In this exercise we ask at which share of As replaced by P the density of ZnGeAs2 (I-42d) reaches 4.2 g/cm³, within 0.1 g/cm³. We answer it with r2SCAN calculations in VASP. The available settings are limited to 0, 25, 50, 75 and 100 %.

We start at 25 %. The result is 5.1 g/cm³. Since the result is too high and one point says nothing about the trend, we also try 0 %. This gives 5.3 g/cm³. That step was in the wrong direction, so we try 75 % instead. It gives 4.5 g/cm³. That step helped but fell short. Going on to 100 % gives 4.2 g/cm³. That is close enough to the target of 4.2 g/cm³, and we can stop.

To keep track of the steps, the following table gives each run in turn, starting with the first.

```
share replaced (%),density (g/cm³)
25,5.1
0,5.3
75,4.5
100,4.2
```